At which biaxial strain in its plane does the film height of GeBi2Te4 (single layer) reach 11.4 Å, within 0.1 Å? We answer this with PBE calculations in VASP. The accessible settings are restricted to 0, +1.5, +3 and +6 %.

The first run, at +1.5 %, gives 11.2 Å. Since the result is too low and a single run fixes no direction, 0 % is tried next and gives 11.4 Å. This is within tolerance, and the search ends.